**Finding the right strain along [001] under uniaxial stress for the volume per atom of Ba2NbFeO6 (P4/mmm)**

For Ba2NbFeO6 (P4/mmm), we want a volume per atom of 13.102 Å³ (within 0.010 Å³) and ask which strain along [001] under uniaxial stress gives it. Calculations with PBEsol in the unnamed plane-wave code were used to find out. The calculations could be done at 0, +1.2, +2.4 and +3.6 % only.

The first run, at +2.4 %, gives 13.196 Å³. So far the value is too high. We know that stretching a crystal usually gives it more volume, so the next step was 0 %, which gave 13.023 Å³. Following a straight line through the two latest points, the target should be at roughly +1.1 %. At +1.2 %, the closest setting available, we get 13.108 Å³. That lies within the tolerance of the target, so no more runs are needed.